**Selection of crystals of space group F-43m by maximum atomic spin moment**

PBEsol calculations in FLEUR are used to find, among 13 crystals of space group F-43m, one with a maximum atomic spin moment of 2.604 μB. A result within 0.300 μB counts as a match. Candidates are calculated one by one. Structures were relaxed beforehand with PBE. For each candidate, the density of states near the Fermi level is known from earlier calculations. The values follow.

| candidate | DOS within 0.2 eV of the Fermi level (states/eV per atom) |
|---|---|
| FeCoNi2 | 1.2 |
| AlNiCuRu | 1.2 |
| FeCoPd2 | 1.0 |
| GaNiPtRe | 1.2 |
| CoNi2Pd | 1.4 |
| CoNi2Mo | 1.2 |
| GdCdHgPt | 0.6 |
| AlCu2Mo | 0.9 |
| GdAgHgPt | 0.6 |
| Mn2FeCo | 1.1 |
| MnCoNiGe | 0.9 |
| GdZnHgPt | 0.6 |
| MnCoNiSi | 0.9 |

Within crystals of space group F-43m, the maximum atomic spin moment is mostly smaller where the density of states near the Fermi level is higher. Earlier results show this trend. It guides which candidate comes next.

FeCoPd2 is calculated first. It gives 3.049 μB. The result is above the target. The next candidate should have a higher density of states near the Fermi level. Mn2FeCo, at 1.1 states/eV per atom, gives 2.578 μB. This crystal is the one sought. The search ends.